Worked solution: matching the transverse speed of sound of CdSe (wurtzite) by choice of share of Se replaced by S

I want the share of Se replaced by S at which CdSe (wurtzite) has a transverse speed of sound of 2.329 km/s, to within 0.030 km/s. To find it, I run Stillinger-Weber calculations in LAMMPS. Runs are only possible at 0, 16.7, 50, 83.3 and 100 %.

I start at 16.7 %, which gives 2.418 km/s. This is too high, and one run does not tell me which way to go, so I try 50 %. It gives 2.605 km/s. The straight line through the last two runs crosses the target at about 1 %. I therefore calculate at 0 %, the nearest setting, which yields 2.335 km/s. With 2.335 km/s at 0 %, the target of 2.329 km/s is reached, after three runs in total.